This section follows a search through 13 crystals of four elements for a formation energy of -2.90 eV/atom, with a tolerance of 0.10 eV/atom, where each candidate was calculated in turn with PBEsol in VASP.

Known from earlier work, the mean nearest-neighbour distance of each candidate appears in the table below.

```
candidate,structure,mean nearest-neighbour distance (Å)
HfCu2WO6,R-3,1.9601
KLaSn2S6,P4/mmm,2.6848
ScAl2GaO6,Imm2,1.8796
ZrCu2WO6,R-3,1.9609
AlGa2BN4,R3m,1.7765
TiMnCr2O6,R3,1.9304
RbMgBO3,P6_3/mmc,1.7462
TiAl4CoNi2,Pmmm,2.4971
InAu2As2P,P3m1,2.4626
Sc2SiSnO7,Cm,1.8228
Al2Ga3Bi2P3,R3m,2.4354
ScAlBi2O6,R3m,1.9836
Li4TaRh3O8,R-3m,2.0461
```

Since earlier results for crystals of four elements mostly pair a larger mean nearest-neighbour distance with a higher formation energy, candidates were chosen with this in mind. For ScAlBi2O6, the first candidate, the calculated formation energy is -2.31 eV/atom. To bring the value down, the search moves to a smaller mean nearest-neighbour distance and takes Sc2SiSnO7 (1.8228 Å), which gives -2.86 eV/atom. This is the crystal the search was looking for, so no further candidates were examined.